Calculations with PBE, performed in Quantum ESPRESSO, are used to determine the strain along [001] under uniaxial stress at which the band gap of Rb2Mg2BiSb (P4mm) equals 0.672 eV to within 0.008 eV. Within this study, a crystal can be evaluated at -2, -1, 0, +1 and +2 % only.

At -1 %, the initial calculation yields 0.695 eV. This is above the target, and a single run does not show in which direction to move. A second run is therefore made at +1 %, giving 0.619 eV. Drawing a straight line through the two most recent points, one expects the target at roughly -0.4 %. The run at 0 %, the nearest available setting, gives 0.657 eV. Although 0.672 eV lies between the results for -1 % and 0 %, which are adjacent among the available settings, neither result falls within the tolerance. Of the two, 0 % comes closest, with 0.657 eV. Interpolating linearly gives an estimate of about -0.4 %.